Question: what biaxial strain in the (11-20) plane gives LiMnF3 (R-3) a mean nearest-neighbour distance of 1.983 Å, within 0.001 Å? The runs below use r2SCAN as implemented in VASP. I can run calculations only at the following settings: -1.5, -1, -0.5 and 0 %.

At −0.5 %, the result is 1.989 Å. So far the result is too high. Because stretching a crystal usually moves its atoms apart, the next run used −1 %. It gives 1.983 Å. The value is close enough to 1.983 Å, so I end the search after two runs.